Search over biaxial strain in its plane for a target film height in SnSeS (single layer)

Calculations with PET-MAD-S 1.6 in UPET 0.3.1 serve to locate the biaxial strain in its plane at which SnSeS (single layer) reaches a film height of 2.993 Å, within 0.008 Å. Only the settings 0, +1.5, +3 and +6 % were available for the runs.

The first run, at +3 %, gives 2.958 Å. The result lies below the target. To find out which way to move, the next run is made at +6 %, which gives 2.877 Å. Drawing a straight line through the last two results puts the target at about +1.7 %. Of the available settings, +1.5 % is nearest, and it gives 2.998 Å. That result lies close enough to 2.993 Å, so no further run is needed.